So here's the problem: for MgGeP2 (I-42d), what share of P replaced by As gives a band gap of 1.63 eV, to within 0.05 eV? We'll work it out with DD-RSH-CAM calculations in VASP. The structures weren't relaxed again. They had been relaxed with r2SCAN before. We can only run the calculation at a fixed set of settings, namely 0, 25, 50, 75 and 100 %.

We start at 0 % and get 2.19 eV. So the opening run was at the edge of the range, and it gave too high a value. There is no room to go further out, which means every remaining candidate is on one side. We take 25 % next and get 2.10 eV. The last step helped but didn't get us there, so we push on to 75 %, which gives 1.78 eV. A linear estimate from the last two points puts the target near 98 %. So we go to 100 %, the closest available setting, and get 1.52 eV. The search stops with no setting found. The two neighbours 75 % and 100 % bracket the target, 1.63 eV, but both results are outside the tolerance. We report 100 % as the closest, at 1.52 eV, and note that a straight line between the two results reaches the target at about 89 %.